For AgMo (Cmmm), we ask which biaxial strain in the (100) plane gives a mean nearest-neighbour distance of 2.6581 Å, with a tolerance of 0.0006 Å, and answer it with PET-OMat-S runs in UPET 0.3.1. Runs can be performed at -2.4, -1.6, -0.8 and 0 %, but not at any intermediate setting.

A first run at -1.6 % gives 2.6657 Å.
This is too high, and one run does not show which way to go, so we try -0.8 %, which gives 2.6603 Å.
We moved in the right direction but fell short, and try 0 % next. It gives 2.6579 Å.
This matches the target of 2.6581 Å within the tolerance, so the search ends.
Interpolated between the runs, 2.6581 Å is reached at roughly -0.067 %.